# Search over share of O replaced by N for a target lattice parameter b of Si3SnO8 (C2/m)

For Si3SnO8 (C2/m), the share of O replaced by N was sought at which the lattice parameter b equalled 5.7214 Å to within 0.0010 Å. The lattice parameter b was calculated with PBE using VASP. No settings other than 0, 4.17, 6.25 and 12.5 % could be used for the runs.

A first calculation was carried out at 12.5 % and gave 5.7408 Å.

Because the opening run sat at an extreme of the range and its result exceeded the target, the search continued from the one side left open. Setting 4.17 % was tried next and yielded 5.7207 Å.

The value was within the tolerance, so the search concluded after two runs.

Interpolating between the runs, the setting for precisely 5.7214 Å was estimated at about 4.46 %.